Finding a target Young's modulus among crystals that contain lanthanum

We calculate the Young's modulus of 11 crystals that contain lanthanum one by one with SevenNet-0 in SevenNet until one lands within 6.00 GPa of 93.46 GPa.

The following table gives the formation energy of the candidates, taken from earlier calculations.

```
candidate,structure,formation energy (eV/atom)
LaFeGe,P-62m,-0.390
La2AlGaO6,C2/m,-3.024
La2LuScO6,Pm,-3.494
LaFeS3,cubic perovskite,-1.161
La2CuS4,I4/mmm,-1.569
NaLaTi2O6,P4/mmm,-3.078
La4InSi4Sn,P4/m,-0.730
LaLuCO,R3m,-1.659
SrLaBi,Imm2,-0.712
La2SnPbO6,R-3,-2.409
KLaSn2O6,P4/mmm,-2.138
```

Among crystals that contain lanthanum, those with a higher formation energy mostly have a lower Young's modulus, according to earlier results. We use this to choose the next candidate.

The first calculation, for SrLaBi, returns a Young's modulus of 30.84 GPa. That is too low, so the next candidate has a lower formation energy: LaLuCO, at -1.659 eV/atom. It gives 97.52 GPa. The result lies within the tolerance, so this is the crystal we look for, found after two runs.